The aim is to find the pressure that brings the mean nearest-neighbour distance of Co2NiGe6 (P-3m1) to 2.3461 Å, to within 0.0030 Å. Each run is a calculation with LDA in CP2K 2026.2. Calculations are available only at 0, 3, 6, 9 and 12 GPa.

The calculation at 0 GPa, the first in the series, gives 2.3808 Å.

So far the value is too high. It is known that pressure usually brings the atoms closer together, and this points to 3 GPa as the next setting. The calculation there gives 2.3651 Å.

By a linear estimate from the last two runs, the target lies at about 6.6 GPa. The closest setting that can be used is 6 GPa, and it gives 2.3508 Å.

The direction was right, but the step was too short. A run at 9 GPa, further along, gives 2.3377 Å.

Since 6 GPa and 9 GPa are neighbouring settings whose results bracket the target of 2.3461 Å, and neither is within the tolerance, no setting fits. The best available is 6 GPa, giving 2.3508 Å. Joining the two results by a straight line suggests about 7.1 GPa.